The question for SrZn2P2 (P-3m1) is at which pressure its lattice parameter c reaches 7.0128 Å, within 0.0200 Å. We answer it with PET-MAD-S 1.6 calculations in UPET 0.3.1. For this study, runs are limited to 0, 3, 6 and 12 GPa, with nothing in between.

Our first run is at 6 GPa. It comes out at 6.9238 Å.

So far the result is too low. We know that pressure usually shortens the lattice parameters, so that points to 0 GPa as the next setting. It gives 7.1082 Å.

A linear estimate from the last two points puts the target near 3.1 GPa, so we run the closest setting, 3 GPa, and get 7.0088 Å.

That is inside the tolerance, so the search stops here after three runs.